Target: an in-plane stress of 4.2 GPa for MgZn3O4 (P3m1), within 0.4 GPa, reached by adjusting the biaxial strain in the (0001) plane. Each run is a PET-OMAD-S calculation in UPET. Calculations are possible at -2, -1, +1 and +2 % and at no other setting.

At +1 %, the first result is 2.0 GPa. The value so far is too low. Since more stretching needs more tensile stress, +2 % was run next. It gave 3.9 GPa. With this, the target of 4.2 GPa is matched within the tolerance. The search ends here.